## Search among crystals that contain silver for a target density of states near the Fermi level

Question: which of 11 crystals that contain silver has a density of states near the Fermi level of 0.72 states/eV per atom, within 0.01 states/eV per atom? The density of states near the Fermi level is calculated with r2SCAN+rVV10 in the unnamed plane-wave code, one candidate at a time. Geometries were not relaxed here. They were taken from a relaxation with PBE.

For every candidate, the mean atomic mass is already known. It is listed below.

```
candidate  structure  mean atomic mass (u)
AlAg6Sb         Pmm2                 99.50
AlAg6As         Pmm2                 93.64
AlAg6Sn         Pmm2                 99.11
AlAg6Pb         Pmm2                110.18
CuAg5Sn2        Pmm2                105.04
InCoAgSb      Pmn2_1                100.85
AlCoAgSb      Pmn2_1                 78.89
AlAg6Bi         Pmm2                110.40
Co9Ag           Amm2                 63.83
ScAg2         I4/mmm                 86.90
GaCoAgSb      Pmn2_1                 89.57
```

For crystals that contain silver, earlier results indicate that the density of states near the Fermi level is mostly lower where the mean atomic mass is higher. The search uses this to decide which candidate to try. Run 1 is CuAg5Sn2. Its density of states near the Fermi level comes out as 0.28 states/eV per atom. Too low. Next is a crystal with a lower mean atomic mass, Co9Ag at 63.83 u. Result: 0.72 states/eV per atom. This is the crystal searched for. The search ends.